The task is to find the biaxial strain in the (0001) plane at which the volume per atom of Al2In3As5 (R3m) reaches 26.362 Å³, within 0.060 Å³. This is determined by calculations with PBEsol in the unnamed plane-wave code. Calculations are available only at the following settings: -1, 0, +1 and +2 %.

A first calculation at 0 % yields 25.964 Å³. Given that the present value is too low and that stretching a crystal usually gives it more volume, the appropriate next setting is +2 %. It gives 26.704 Å³. A straight line through the last two runs reaches the target at about +1.1 %. The nearest available setting is +1 %, which gives 26.331 Å³. This is within the tolerance, and the search ends.